Finding a crystal with a set Young's modulus among crystals that contain mercury

Which of 11 crystals that contain mercury has a Young's modulus of 33.5 GPa, within 1.0 GPa? The Young's modulus is calculated with SevenNet-l3i5+D3(BJ) in SevenNet, one candidate at a time. Earlier calculations give the following formation energies for the candidates.

\begin{tabular}{lr}
\hline
candidate & formation energy (eV/atom) \\
\hline
Cd3Hg4Se3S4 (R3m) & -0.37 \\
Cd3Hg3Se5S (P3m1) & -0.37 \\
ZnHgSeS (R3m) & -0.43 \\
MgZnHgTe3 (C222) & -0.43 \\
Zn7HgSe2S6 (Cm) & -0.72 \\
MgCd2HgSe4 (Cm) & -0.61 \\
MgZnHgTe3 (C222\_1) & -0.43 \\
Mg6Zn4CdHgO12 (P1) & -1.92 \\
BaHgAsF (P4/nmm) & -1.78 \\
ZnHgS2 (P3m1) & -0.50 \\
Hg3BiSbS2Cl8 (Cm) & -0.81 \\
\hline
\end{tabular}

In earlier results for crystals that contain mercury, formation energies and Young's moduli mostly move in opposite directions: a higher formation energy, a lower Young's modulus. The selection follows this trend.

The calculation for ZnHgSeS, the first candidate, yields 38.4 GPa.

Above the target. Next is Cd3Hg4Se3S4, whose formation energy is higher at -0.37 eV/atom, with a result of 33.8 GPa.

This crystal matches the target value 33.5 GPa, so the search stops after two runs.